The question here is which share of Br replaced by Cl sets the electron affinity of MgZnBr4 (single layer) to 2.813 eV, within 0.020 eV, and we answer it with HSE03 calculations in VASP. For the structures, we rely on a prior relaxation with PBEsol. Only the settings 0, 12.5, 75 and 100 % are open to calculation.

Our first run uses 12.5 % and returns 3.047 eV. The value is too high. With only one run we cannot tell the direction, so we try 75 % as well and obtain 2.809 eV. The result meets the target within the tolerance, and the search stops after two runs.